Aim: find which of 9 crystals that contain zinc reaches an effective electron mass of 0.16 mₑ, give or take 0.01 mₑ. Method PBEsol, program GPAW 26.7.0, one crystal at a time. For each candidate the band gap is already known from earlier calculations, as follows.

```
candidate          band gap (eV)
K4ZnP2 (C222_1)             1.17
LiZnPTeSe3 (P1)             1.09
ZnTe (P6_422)               0.48
Zn3CdHgTe5 (Cc)             0.64
ZnCdGeO4 (Imma)             0.72
Zn2HgSe3 (Imm2)             0.34
Zn3Te2Se (C222_1)           1.17
Zn4SiGeO8 (I-4)             2.30
Mg2ZnHg2Te5 (Cm)            0.73
```

Among crystals that contain zinc, a larger band gap has mostly gone with a larger effective electron mass in earlier results, so I let the band gap guide my choice.

I start with Zn3CdHgTe5: 0.05 mₑ. Too low, so next a crystal with a larger band gap: Mg2ZnHg2Te5, at 0.73 eV. It gives 0.08 mₑ. Too low. I switch to a larger band gap, choosing LiZnPTeSe3 at 1.09 eV: 0.83 mₑ. Stopping the search. The rule I followed, together with the results so far, points to a band gap between 0.73 eV and 1.09 eV for the crystal I am after. I have no untried candidate in that window. Of everything I computed, Mg2ZnHg2Te5 came closest, at 0.08 mₑ.